Finding the pressure that gives Sr2VSnS6 (P-3m1) the wanted density

Our question is this: which pressure brings the density of Sr2VSnS6 (P-3m1) to 4.192 g/cm³, to within 0.020 g/cm³? To find out, we run calculations with PBEsol in GPAW. For this question, the runs are limited to 0, 1.5, 3, 4.5 and 6 GPa. Other settings cannot be computed here.

The calculation at 3 GPa comes first and gives 4.312 g/cm³.

The current result is too high. We can use what we know, namely that pressure raises the density, to pick 1.5 GPa as the next setting. It gives 4.199 g/cm³.

This falls within the tolerance, so the search is finished.